In this part I wanted to find out at which pressure the lattice parameter c of CuSn (NiAs type) reaches 4.913 Å, within 0.005 Å. To answer this I ran calculations with vdW-DF-cx in SIESTA 5.4.2. Runs were possible only at 0, 2, 4 and 6 GPa, so I had to choose from these values.

At 0 GPa, where I began, the value came out as 5.009 Å.

The value so far was too high. Since pressure usually shortens the lattice parameters, I moved to 2 GPa, which gave 4.974 Å.

A linear estimate from the last two runs put the target at about 5.5 GPa. I could not use that value exactly, so I ran 6 GPa instead and obtained 4.915 Å.

The result is within the tolerance, which ended the search after three runs.